**Share of Sn replaced by Pb required for a target lattice parameter a in SnSe (rock salt)**

This search finds the share of Sn replaced by Pb for which SnSe (rock salt) reaches a lattice parameter a of 6.1392 Å, with a tolerance of 0.0080 Å. Runs use PBE in the unnamed plane-wave code. The answer must come from runs at 0, 25, 50, 75 and 100 %, since these are the only settings that can be computed.

A first calculation at 75 % yields 6.1819 Å. This is too high, and one run does not show which direction lowers it. A second run at 25 % gives 6.1054 Å. From a straight line through the last two points, the target lies near 47 %. At 50 %, the nearest setting, the result is 6.1445 Å. That meets the target within the tolerance. The search stops here after three runs.